At what share of S replaced by Te is the lattice parameter a of Li2S (antifluorite) equal to 6.52 Å, within 0.04 Å? We answer with PBEsol runs in SIESTA 5.4.2. Only the settings 0, 25, 75 and 100 % can be used for runs.

A first run at 0 % yields 5.70 Å. Too low already at the end setting: this leaves only the settings on one side. Trying 75 % next gives 6.30 Å. Right direction, but not far enough. Going on to 100 % gives 6.50 Å. This is within the tolerance, and the search stops here, after three runs.